### Finding the share of W replaced by Ta that gives PtW3 (Pm-3n) a chosen mean nearest-neighbour distance

The question is which share of W replaced by Ta brings the mean nearest-neighbour distance of PtW3 (Pm-3n) to 2.6759 Å, within 0.0040 Å. Runs with BEEF-vdW in VASP 6.6.1 are used to find it. Each calculation must use one of the settings 0, 16.7, 66.7, 83.3 and 100 %. Settings outside this list are not available.

The search begins at 66.7 %, which gives 2.6365 Å. The result lies below the target. To find the direction, a second run follows at 16.7 %, giving 2.6039 Å. This step went in the wrong direction. A run at 83.3 %, on the other side, yields 2.6524 Å.

The direction was correct, but the step was too short. At 100 %, the result is 2.6766 Å. The target was 2.6759 Å, and this result lies within the tolerance. The search therefore ends. Between the runs, the value 2.6759 Å is crossed at about 99.5 %, according to interpolation.